Goal: find the pressure at which the mean nearest-neighbour distance of Mg4CdO5 (Immm) is 2.094 Å, give or take 0.002 Å. The calculations are done with SevenNet-l3i5+D3(BJ) in SevenNet. Only a fixed set of settings is available for runs, namely 0, 2, 4 and 8 GPa.

Starting at 0 GPa, we get 2.102 Å. Running 4 GPa next gives 2.085 Å. The choice of side comes from the fact that pressure usually brings the atoms closer together, and the value before it was too high. The last two runs, joined by a straight line, point to about 1.9 GPa. So we take 2 GPa, the closest available setting, which gives 2.094 Å. The target of 2.094 Å is met within the tolerance, and the search ends here.